The aim was to find, among 8 films with (001) faces, a crystal with a band gap of 2.05 eV within 0.10 eV. Calculations used r2SCAN in the unnamed code, one candidate after another. The table below lists the mean nearest-neighbour distance of each candidate from earlier calculations.

```
candidate     crystal structure    film  mean nearest-neighbour distance (Å)
In2MoO6(001)           P4_2/mnm  19.3 Å                               1.9617
Sr2AlO4(001)             I4/mmm   6.2 Å                               2.1003
TaGaO4(001)                P2/c   5.0 Å                               1.8571
TaInO4(001)                P2/c  10.4 Å                               1.9368
Y5AuTe4(001)               I4/m   9.1 Å                               2.9287
TiAl4Mo(001)               C2/m  12.1 Å                               2.6515
Ga2O3(001)                 C2/m   5.6 Å                               1.8255
PbS(001)              rock salt   8.9 Å                               2.8783
```

The choice of candidates followed a trend from earlier results for films with (001) faces. In these, the band gap mostly falls as the mean nearest-neighbour distance rises.

The first candidate is TiAl4Mo(001). Its band gap is 0.00 eV.

The result falls short of the target. In2MoO6(001), with its smaller mean nearest-neighbour distance of 1.9617 Å, gives 1.53 eV.

To raise the result, we chose Ga2O3(001), whose mean nearest-neighbour distance is smaller (1.8255 Å). This gives 2.05 eV.

It is therefore the crystal we were looking for. The search took three runs.